## Matching the minimum direct gap of CdTe (wurtzite) to a goal through the pressure

At what pressure does the minimum direct gap of CdTe (wurtzite) come to 0.61 eV, within 0.01 eV? Calculations with PBE in FLEUR answer this. The available settings are limited to 0, 0.5, 1 and 1.5 GPa.

The first run, at 1.5 GPa, gives 0.73 eV. The value from the first run, made at one end of the range of settings, is too high. The remaining candidates all lie on one side of it. Taking 1 GPa next, we get 0.70 eV. The change helped but fell short, so we continue in the same direction to 0 GPa, which yields 0.62 eV. This is close enough to the target, and no further runs are needed.